For ZrHfNbN3 (P3m1), the biaxial strain in the (0001) plane is varied until the calculated density equals 9.97 g/cm³ within 0.02 g/cm³. All runs use PBEsol in VASP. Only the following settings can be evaluated: 0, +0.8, +1.6 and +2.4 %.

The search begins at 0 %, which gives 10.01 g/cm³.

At this stage the result is too high. It is known that stretching a crystal usually lowers its density. The search therefore moves to +0.8 %, where the value is 9.92 g/cm³. The neighbouring settings 0 % and +0.8 % give results on either side of 9.97 g/cm³, and both miss the tolerance. The best available setting is therefore 0 %, with 10.01 g/cm³. On a straight line between the two results, the target corresponds to about +0.36 %.